## Finding the pressure that gives La2SO2 (P-3m1) the wanted minimum optical phonon frequency

We want to know at what pressure the minimum optical phonon frequency of La2SO2 (P-3m1) comes to 113.0 cm⁻¹, give or take 0.5 cm⁻¹. To find out, we run PBEsol in Quantum ESPRESSO 7.5. You can pick from 0, 2, 4, 6 and 8 GPa, and no other settings are possible for the runs.

Starting at 0 GPa, we obtain 105.5 cm⁻¹. The first run used the setting at one end of the range, and its result was too low. That leaves only the settings on one side, so the next run uses 4 GPa, which gives 110.9 cm⁻¹. The linear estimate from the last two runs is about 5.6 GPa. At 6 GPa, the nearest available setting, we get 113.2 cm⁻¹. That is close enough to 113.0 cm⁻¹, and the search ends after three runs.